The band gap of Y2MgTe4 (P-6m2) depends on the biaxial strain in the (0001) plane. We look for the biaxial strain in the (0001) plane that gives 1.090 eV, within 0.005 eV. For this we run PBE calculations in VASP. Only a fixed set of settings is available. These are -1, 0, +1 and +2 %.

We begin with +2 %. This gives 1.160 eV. The first run used the setting at one end of the range, and its result was too high. Only settings on one side of it are left. The next run uses +1 %. It gives 1.119 eV. The last two runs give a linear estimate of about +0.3 %. The nearest available setting is 0 %. There we get 1.087 eV. The result agrees with 1.090 eV within the tolerance. The search ends after three runs.

The next table collects the runs described so far. They are listed in the order they were made.

| strain (%) | band gap (eV) |
|---|---|
| 2 | 1.160 |
| 1 | 1.119 |
| 0 | 1.087 |